This report tracks a search for the strain along [100] under uniaxial stress that brings the uniaxial stress of In2PN (Pmc2_1) to 1.589 GPa within 0.200 GPa, using PBEsol in the unnamed code. The available settings are limited to -2, -1, +1 and +2 %.

Run 1 at +2 % gives 2.161 GPa. So far the result is too high, and more stretching needs more tensile stress. The search therefore moves to -1 %, giving -1.148 GPa.

Between -1 % and +2 % lies the target, so we run at +1 %. It gives 1.104 GPa. Outcome: no suitable setting. The results for the neighbours +1 % and +2 % enclose 1.589 GPa, both outside the tolerance. +1 % is closest, giving 1.104 GPa. The line through both results meets the target at roughly +1.5 %.